**Effective hole mass across crystals of three elements**

We look for a crystal among 11 crystals of three elements with an effective hole mass of 0.513 mₑ. A deviation of up to 0.040 mₑ is accepted. Each candidate is calculated separately with FLEUR at the PBE level.

For each candidate, the minimum direct gap is known from earlier calculations. The table lists these values.

| candidate | minimum direct gap (eV) |
|---|---|
| Y2Te2S (P-6m2) | 1.53 |
| GaInN2 (Cm) | 0.36 |
| YAgO2 (R-3m) | 2.17 |
| KInS2 (R-3m) | 2.00 |
| PbTiO3 (cubic perovskite) | 1.66 |
| TiSiO4 (P-42_1m) | 1.60 |
| Ga4As3P (Cm) | 0.46 |
| Ag3IBr2 (P-3m1) | 0.79 |
| ScInN2 (Pmmn) | 1.82 |
| Ag3HBr2 (P-3m1) | 0.65 |
| LiPO2 (R-3m) | 1.51 |

For crystals of three elements, earlier results link minimum direct gap and effective hole mass. A larger minimum direct gap usually means a larger effective hole mass. The choice follows that link. First up is YAgO2, with an effective hole mass of 1.216 mₑ. Since the value is too high, we look for a smaller minimum direct gap. LiPO2 has 1.51 eV. It gives 1.004 mₑ. Above target. The next choice is Ag3HBr2, with a smaller minimum direct gap of 0.65 eV. Its result is 0.251 mₑ. From a linear estimate, the target sits at a minimum direct gap of about 0.95 eV. Ag3IBr2 (0.79 eV) is the closest candidate left. We get 0.519 mₑ. This crystal meets the target of 0.513 mₑ within the tolerance. We stop here, after four runs.